### A target density among crystals that contain cadmium

To find a density of 4.711 g/cm³ within 0.200 g/cm³ among 13 crystals that contain cadmium, the candidates are calculated one by one with r2SCAN in GPAW.

Each candidate's mean atomic mass is known in advance and appears in the following table.

| candidate | structure | mean atomic mass (u) |
|---|---|---|
| ZnCdHgSe3 | P3m1 | 102.55 |
| ZnCd2Te3 | Imm2 | 112.17 |
| Al2CdS4 | I-4 | 42.09 |
| ZnCd2Br4F2 | I4/mmm | 71.98 |
| Nb2Cd3Bi4 | P-43m | 151.00 |
| Cd3PtTeSe3 | P4/mmm | 112.10 |
| Cd2TeSe | Cm | 107.85 |
| ZnCdHg2Te4 | Pmm2 | 136.17 |
| ZnCd5Se5S | Cm | 87.86 |
| CdS | zinc blende | 72.23 |
| HgCdSe2 | P3m1 | 117.74 |
| MgCdHgTe3 | P3m1 | 120.02 |
| LiCd2Ge | F-43m | 76.10 |

Among crystals that contain cadmium, a higher mean atomic mass mostly goes with a higher density, according to earlier results. The search makes use of this.

Starting with ZnCd2Br4F2, the density is found to be 4.022 g/cm³. This result is too low, so the next candidate has a higher mean atomic mass: ZnCd5Se5S, with 87.86 u. It gives 5.391 g/cm³. A straight line through the previous two results reaches the target at a mean atomic mass of about 79.97 u. Calculating LiCd2Ge, the closest remaining candidate at 76.10 u, gives 6.522 g/cm³. Against the rule of thumb, the result for LiCd2Ge lies further from the target. The mean atomic mass alone does not determine the outcome, so the search proceeds. To bring the value down, the next candidate is CdS, with a lower mean atomic mass of 72.23 u. Its result is 4.740 g/cm³. This crystal fulfils the condition, which concludes the search.